**Strain along [100] under uniaxial stress as a control of the volume per atom in SrHfTiPbO6 (Pmm2)**

For SrHfTiPbO6 (Pmm2), we seek the strain along [100] under uniaxial stress giving a volume per atom of 13.16 Å³, with a tolerance of 0.01 Å³, from PET-MAD-S 1.6 calculations carried out in UPET 0.3.1. Calculations are available only at -3.6, -2.4, -1.2 and 0 %.

At 0 %, the first calculation yields 13.30 Å³. It is known that stretching a crystal usually gives it more volume. As the result was too high, the search moved to −1.2 % and obtained 13.24 Å³.

Drawing a straight line through the last two results gives about −2.8 % for the target. At −2.4 %, the nearest setting available, the result is 13.19 Å³. The linear estimate from the last two runs places the target near −3.1 %. We run at −3.6 %, the closest available setting, and obtain 13.15 Å³. The result meets the target of 13.16 Å³ within the tolerance, ending the search after four runs.